Strain along [0001] under uniaxial stress as a means of setting the mean nearest-neighbour distance of Al3Ag2 (P-3m1)

The aim is to identify the strain along [0001] under uniaxial stress for which Al3Ag2 (P-3m1) exhibits a mean nearest-neighbour distance of 2.52 Å within 0.01 Å. The calculations employ r2SCAN as implemented in VASP 6.6.1. Runs could be performed exclusively at -4.5, -3, -1.5 and 0 %, and no intermediate settings were considered.

A first calculation is made at 0 %, giving 2.58 Å. The value obtained so far is too high. Since stretching a crystal usually moves its atoms apart, the next run used -1.5 %, which gave 2.56 Å. From a linear estimate through the last two points, the target is expected near -4.5 %. We therefore run at -4.5 %, the closest available setting, and obtain 2.52 Å. The result agrees with the target of 2.52 Å within the tolerance, which concludes the search.